# Setting the density of La2Ti2O7 (Fd-3m) through the biaxial strain in the (110) plane

Which biaxial strain in the (110) plane gives La2Ti2O7 (Fd-3m) a density of 5.63 g/cm³, within 0.01 g/cm³? Runs with PBEsol in GPAW settle the question. Calculations are available only at the following settings: 0, +1, +2 and +3 %.

The first run, at 0 %, gives 5.77 g/cm³.

Because stretching a crystal usually lowers its density and the value so far is too high, +2 % is the setting to try next. It gives 5.63 g/cm³. The value falls inside the tolerance around the target, 5.63 g/cm³, and the search ends.